Out of 8 crystals of space group I4/mmm, we want the one with an electronic permittivity of 10.276, within 0.200. Candidates are calculated in turn with LDA, using VASP.

The table shows the minimum direct gap of every candidate, taken from earlier calculations.

```
candidate,minimum direct gap (eV)
Ba2ScGaO4F2,3.53
Th2TeN2,1.46
Ta2O5,1.53
KLi2BN2,3.88
Th2SeN2,1.69
Li2CN2,3.43
Lu2MgO4,3.53
Li3ICl2,4.63
```

The choice follows a trend seen for crystals of space group I4/mmm. Earlier results show that a larger minimum direct gap mostly comes with a lower electronic permittivity. The first candidate is Th2SeN2, and its electronic permittivity comes out as 9.210. Since that is too low, we choose Th2TeN2, with a smaller minimum direct gap of 1.46 eV, and obtain 10.220. So this crystal is the one we were looking for.